The task is to pick, from 10 crystals of space group Cm, a crystal whose band gap is 1.50 eV, give or take 0.08 eV. Each candidate is calculated in turn with G0W0@HSE06, using VASP 6.6.1. Before these calculations, the crystal structures had been relaxed with r2SCAN. We already know the mean atomic mass of every candidate. It is shown in the table below.

```
candidate    mean atomic mass (u)
ZnAu2SnSe3S                105.88
Ga3SbAsP                    72.80
Sc2GaInN4                   41.31
NaGaHg2Se3S                 95.36
GaAgHg2Se3S                105.97
B3SbAsP                     43.35
YSc2InN4                    43.71
MgAlGaO4                    26.43
B6AsP5                      24.55
Sc2AlInN4                   35.97
```

Earlier calculations on crystals of space group Cm show a trend that guides our choice: crystals of this kind with a higher mean atomic mass mostly have a smaller band gap.

Our first choice is MgAlGaO4, and the calculation gives 6.42 eV. Since the value exceeds the target, the next candidate should have a higher mean atomic mass. The calculation for GaAgHg2Se3S, whose mean atomic mass is 105.97 u, gives 0.71 eV. A straight line through the last two results puts the target at a mean atomic mass of about 94.97 u. Of the candidates left, NaGaHg2Se3S comes nearest, with 95.36 u, and it gives 1.45 eV. This time the result is 1.45 eV for NaGaHg2Se3S, and that meets the target. In total we needed three runs.